This search looks for the share of P replaced by As that brings the Poisson's ratio of AlGa2P3 (Cc) to 0.298, to within 0.001, using MACE-MPA-0 in MACE 0.3.16. Because runs can only be performed at 16.7, 50, 83.3 and 100 %, the question comes down to choosing among these settings.

At 50 %, the opening run comes out at 0.293. That is too low, but a single run does not reveal which way to go, so a second run follows at 16.7 %. It gives 0.287. A linear estimate from the last two runs points to roughly 78 %, so the next run uses the nearest available setting, 83.3 %, and yields 0.299. That is within the tolerance, so the search ends there, after three runs.